Matching a target band gap within crystals that contain titanium

Question: which of 11 crystals that contain titanium has a band gap of 2.38 eV, within 0.10 eV? The band gap is calculated with SCAN in VASP, one candidate at a time.

The table lists the formation energy of each candidate, as known from earlier calculations.

```
candidate                  formation energy (eV/atom)
TiAlCoAg (P4mm)                                −0.318
TiSiO4 (F-43m)                                 −3.160
Ba2ZrTiO6 (Fm-3m)                              −3.594
BaLaTiAlO6 (F-43m)                             −3.556
TiAlCoPt (P4mm)                                −0.839
LaTiAlSnO6 (F-43m)                             −3.070
CaTiO3 (cubic perovskite)                      −3.456
SrTi2SnO6 (P4/mmm)                             −2.975
BaTiS3 (R3m)                                   −1.903
Ti2MoN3 (P-3m1)                                −1.389
Sr2HfTiO6 (P4/mmm)                             −3.615
```

Earlier results for crystals that contain titanium show that a higher formation energy mostly goes with a smaller band gap, which guides the choice.

The first candidate, TiSiO4, gives 4.58 eV. The result is too high. Next comes BaTiS3, whose formation energy is higher (−1.903 eV/atom). It gives 0.49 eV. Since the result falls short of the target, the next candidate is chosen with a lower formation energy. This is LaTiAlSnO6, with a formation energy of −3.070 eV/atom, and its calculation yields 2.29 eV. With this result the search has found its crystal, after three runs.